Search among crystals that contain niobium by quasiparticle mass enhancement

Calculations with PBEsol+DMFT in w2dynamics, done for one candidate at a time, are used to find which of 10 crystals that contain niobium has a quasiparticle mass enhancement of 1.120, within 0.007. All calculations use structures relaxed beforehand with r2SCAN. The calculations assume a paramagnet at 600 K.

For each candidate, earlier calculations provide the maximum instantaneous d-shell moment:

| candidate | max. instantaneous moment of a d shell (μB) |
|---|---|
| NbRuGe (P-6m2) | 1.732 |
| Hf5NbC3 (P31m) | 1.696 |
| Nb6AlSn (Pm-3) | 1.745 |
| TaNb2MoC2 (P3m1) | 1.744 |
| Nb3Ni (Pm-3n) | 1.744 |
| NbAl5Pt2 (I4/mmm) | 1.723 |
| ZrNbC2 (R-3m) | 1.645 |
| HfNbN2 (Pmm2) | 1.579 |
| TiTaNb2C2 (P3m1) | 1.682 |
| NbAl6Mo (P4/mmm) | 1.755 |

Guiding the choice is a trend seen in earlier results for crystals that contain niobium: a larger maximum instantaneous d-shell moment mostly goes with a larger quasiparticle mass enhancement.

1. First comes Hf5NbC3, whose quasiparticle mass enhancement comes out as 1.019.
2. Since the result is too low, the next candidate has a larger maximum instantaneous d-shell moment. NbAl6Mo, with 1.755 μB, gives 1.367.
3. Next is NbAl5Pt2, with a maximum instantaneous d-shell moment of 1.723 μB, closest among the remaining candidates to the estimate of 1.713 μB from a straight line through the last two results. It gives 1.065.
4. From a linear estimate through the last two results, the target lies near a maximum instantaneous d-shell moment of 1.729 μB. The closest remaining candidate is NbRuGe, at 1.732 μB, which gives 1.121.

Since the result falls within the tolerance of the target, this crystal is the answer and the search ends.